Among 9 films that contain aluminium, a crystal with an electron affinity of 3.078 eV within 0.050 eV is sought. The electron affinity is calculated for one candidate at a time, with HSE06@PBE in GPAW. The geometries used here were obtained from an earlier relaxation with PBE. For each candidate, the band gap has been obtained in earlier calculations. The values are as follows.

\begin{tabular}{lrrr}
\hline
candidate & crystal structure & film & band gap (eV) \\
\hline
AlAuO2(10-10) & P6\_3/mmc & 7.6 Å & 1.1 \\
AlGaO3(0001) & – & 9 Å, Ga at the surface & 5.2 \\
AlIn2N3(100) & Cmc2\_1 & 5.1 Å & 1.3 \\
Al2Ga2InAs2P3(010) & Cm & 8.0 Å & 2.0 \\
Al2SbP(010) & Cm & 4.1 Å & 2.4 \\
AlGaInAs3(11-20) & P3m1 & 8.3 Å & 1.8 \\
Al3InO6(100) & – & 12 Å, In at the surface & 4.6 \\
Al2GaAs3(100) & I-4m2 & 6.1 Å & 1.0 \\
Ga3AlN4(11-20) & P3m1 & 8.0 Å & 3.0 \\
\hline
\end{tabular}

For films that contain aluminium, earlier results indicate that the electron affinity is mostly smaller where the band gap is larger. Candidates are chosen accordingly. A value of 3.770 eV is calculated for the first candidate, Al2Ga2InAs2P3(010). A larger band gap is sought because the last value is too high. The candidate Ga3AlN4(11-20) (3.0 eV) is taken and gives 3.594 eV. With the result too high, Al3InO6(100) is calculated next, as its band gap of 4.6 eV is larger. The value obtained is 3.105 eV. The target of 3.078 eV is met, so this is the crystal that was looked for.